We want a crystal among 13 crystals of three elements whose minimum direct gap is 1.011 eV to within 0.100 eV. Each candidate is calculated separately with MGGAC in VASP. Structure relaxation had been done beforehand with HSE06.

The mean atomic mass of each candidate is already known:

| candidate | structure | mean atomic mass (u) |
|---|---|---|
| LaCuO2 | R-3m | 58.6 |
| Li3NbO4 | I-43m | 22.2 |
| SrCaO2 | P-3m1 | 39.9 |
| Ca2HfO4 | I4/mmm | 46.1 |
| Ca2SnO4 | I4/mmm | 37.6 |
| Li3BiO4 | I-43m | 36.7 |
| Nb2MoO8 | Cmm2 | 37.3 |
| BaSrO2 | P-3m1 | 64.2 |
| Ge2Bi2Te5 | Cm | 133.5 |
| ZnGeSe3 | R-3 | 75.0 |
| Ca2ZrO4 | I4/mmm | 33.6 |
| Si5SnN8 | Pm | 26.5 |
| SrPbO2 | P-3m1 | 81.7 |

In earlier results on crystals of three elements, the minimum direct gap was mostly smaller for those with a higher mean atomic mass. This trend guides the choice. The search starts with Nb2MoO8, which yields 2.255 eV. Since the value exceeds the target, we pick BaSrO2, with a higher mean atomic mass of 64.2 u. Its result is 3.400 eV. The result for BaSrO2 moved away from the target, against the rule of thumb, so the mean atomic mass is not all that counts. The search continues. To bring the value down, the next choice has a higher mean atomic mass: Ge2Bi2Te5, with 133.5 u, giving 0.688 eV. This is too low, so the next candidate has a lower mean atomic mass: SrPbO2, at 81.7 u. It gives 1.002 eV. This crystal is the one that was looked for, so the search ends after four runs.